### Which of the crystals of space group P-3m1 that contain sulfur comes closest to the wanted maximum zone-centre phonon frequency without LO shift

This search runs through 8 crystals of space group P-3m1 that contain sulfur to find a maximum zone-centre phonon frequency without LO shift of 409.3 cm⁻¹, allowing 5.0 cm⁻¹. Calculations with PBE in the unnamed plane-wave code are done for one crystal at a time. Earlier calculations give the bulk modulus for every candidate. The values are as follows.

| candidate | bulk modulus (GPa) |
|---|---|
| Zn2PbSe2S | 63.94 |
| Hg2PbSe2S | 55.39 |
| Sn3Te2S | 43.91 |
| Ge3TeS2 | 57.54 |
| Eu3Te2S | 38.38 |
| Mg2PbSe2S | 58.40 |
| ScGaAu2S4 | 65.38 |
| Cd2PbSe2S | 58.49 |

Among crystals of space group P-3m1 that contain sulfur, a higher bulk modulus has mostly gone with a higher maximum zone-centre phonon frequency without LO shift in earlier results. The choice of candidates follows this.

The search starts with Sn3Te2S, which gives 170.0 cm⁻¹. A value below the target calls for a higher bulk modulus. The choice is ScGaAu2S4, whose bulk modulus is 65.38 GPa, and its result is 409.9 cm⁻¹. This crystal fulfils the condition. The search ends after two runs.